The share of Zr replaced by Hf that gives Zr2Si2SeS (P4mm) a chosen density

This entry records a search for the share of Zr replaced by Hf at which Zr2Si2SeS (P4mm) attains a density of 8.15 g/cm³ to within 0.20 g/cm³, using PET-OMAD-S in UPET. For this question the available runs cover 0, 25, 50, 75 and 100 % only.

At 50 %, the starting point, the calculation yields 7.07 g/cm³. The result is below what is sought. To learn which way the setting should change, a second calculation is done at 75 %, which gives 7.82 g/cm³.

Still short of the target after a step in the right direction, the next run goes on to 100 % and gives 8.57 g/cm³. Between the neighbouring settings 75 % and 100 % the result passes the target of 8.15 g/cm³, but neither of them lands within the tolerance. The best available is 75 %, which gives 7.82 g/cm³, and a straight line drawn between the two results meets the target at about 86 %.